Calculations with PET-OMAD-S in UPET are used to find, among 11 crystals that contain antimony, one whose elastic constant C12 equals 20.1 GPa within 2.0 GPa. One candidate is calculated at a time.

The volume per atom of each candidate is known from earlier calculations and is listed below.

| candidate | structure | volume per atom (Å³) |
|---|---|---|
| IrSbTe | P2_13 | 22.0 |
| MgPtSb | half-Heusler | 20.6 |
| GaIn2Sb3 | I-4m2 | 32.5 |
| AlSb | zinc blende | 29.2 |
| Ga4Sb2AsP | R3m | 24.8 |
| AlGa2SbAs2 | P3m1 | 24.7 |
| In2SbP3 | P-6m2 | 21.1 |
| In8Sb4As3P | P3m1 | 31.0 |
| B3Sb2As | P3m1 | 16.4 |
| In5Sb2P3 | I-4m2 | 28.8 |
| Ga4SbN3 | P-43m | 15.0 |

The search draws on a tendency seen in earlier results for crystals that contain antimony, where those with a larger volume per atom mostly have a lower elastic constant C12.

The search starts with Ga4SbN3, which gives 88.9 GPa.

As the result exceeds the target, the next candidate should have a larger volume per atom. GaIn2Sb3, with 32.5 Å³, yields 21.0 GPa.

The result is close enough to 20.1 GPa, so this is the crystal that was looked for. The search took two runs.